Search over pressure for a target change in volume per atom in TiSnS4 (Imma)

At which pressure does the change in volume per atom of TiSnS4 (Imma) come to -6.9 %, within 0.3 %? The question was answered with PBEsol calculations carried out in GPAW. Runs are available at 1, 2, 3 and 4 GPa and at no other settings, which means the setting in question can only be one of these.

A first calculation at 3 GPa yields -6.0 %.

Since the value is too high and one run cannot indicate the direction, a second calculation is carried out at 2 GPa, with a result of -4.2 %.

The previous step moved away from the target, so the calculation is repeated at 4 GPa, on the other side, giving -7.6 %.

Here the search stops short of success: the target -6.9 % lies between the results for 3 GPa and 4 GPa, with no setting in between, and neither result is within the tolerance. The closer one is 4 GPa, at -7.6 %, and linear interpolation suggests about 3.6 GPa.